My aim in this section is to find the pressure at which BaCaTi2O6 (Pm) attains a band gap of 2.008 eV, to within 0.008 eV. The calculations were done with PBEsol, using VASP. The available data are limited to the settings 0, 4, 8 and 12 GPa.

The run at 12 GPa, with which I began, gives 1.938 eV.

I began at one end of the range of settings, and the result there was too low. All remaining candidates lie on the opposite side, so the second run uses 8 GPa. It gives 1.959 eV.

The straight line through the previous two results meets the target near −1.3 GPa. I chose 0 GPa as the closest setting and obtained 2.091 eV.

A linear estimate from the last two results places the target near 5.0 GPa. I therefore ran at 4 GPa, the closest setting available, which gives 2.006 eV.

This lies within the tolerance of the target, so I end the search here, after four runs.